This section searches 9 crystals of space group Fmmm that contain niobium for a transverse speed of sound of 1.6 km/s, with a tolerance of 0.1 km/s. The calculations use PET-OMAD-S in UPET 0.3.1 and proceed candidate by candidate.

The table below lists the mean nearest-neighbour distance of each candidate, as known from earlier calculations.

| candidate | mean nearest-neighbour distance (Å) |
|---|---|
| Nb2W3 | 2.734 |
| TaNbSi | 2.602 |
| NbW2Si6 | 2.616 |
| Nb2Mo | 2.731 |
| ZrNb2 | 2.749 |
| Nb3W2 | 2.744 |
| NbMoSi | 2.556 |
| Nb2Ag | 2.770 |
| NbMo2 | 2.703 |

Among crystals of space group Fmmm that contain niobium, a larger mean nearest-neighbour distance has in earlier results mostly gone together with a lower transverse speed of sound. The search draws on this tendency. Starting with Nb2W3, we obtain 2.3 km/s. This is too high, so a crystal with a larger mean nearest-neighbour distance comes next. It is ZrNb2, with a mean nearest-neighbour distance of 2.749 Å, and it gives 1.6 km/s. The result falls within the tolerance around the target. This crystal is therefore the one looked for, found after two runs.